Here is how I found the pressure at which GaSbTeSe2 (R3m) has a lattice parameter a of 3.962 Å, to within 0.008 Å. All runs were done with rev-vdW-DF2 in VASP 6.6.1. I should add that I can only run the calculations at 0, 2, 4 and 8 GPa and at nothing in between.

At 0 GPa, the first calculation came out at 3.985 Å.

The value so far was too high, and since pressure usually shortens the lattice parameters, the next setting had to lie on the side that corrects this. I chose 2 GPa, which gave 3.944 Å.

No setting reached the target in the end. 0 GPa and 2 GPa are neighbours among the available settings, and 3.962 Å lies between their results, yet neither result falls within the tolerance. The closer of the two is 2 GPa, with 3.944 Å, and a straight line between them reaches the target at about 1.1 GPa.